Tuning the volume per atom of MnFeCo4Ni2 (P3m1) by biaxial strain in the (0001) plane

Calculations with PBEsol, performed in the unnamed code, are used to determine the biaxial strain in the (0001) plane at which MnFeCo4Ni2 (P3m1) attains a volume per atom of 10.10 Å³, within 0.03 Å³. The setting can take only the values -2, -1, 0, +1 and +2 %, and no others are available for calculation.

At +1 %, the first run yields 10.54 Å³. At this stage the result was too high. It is known that stretching a crystal usually gives it more volume. Accordingly, the search moved to 0 %, where the calculated value was 10.39 Å³. A linear estimate from the last two runs places the target near -1.9 %. The closest available setting is -2 %, which gives 10.09 Å³. This satisfies the tolerance. In total the search comprised three runs.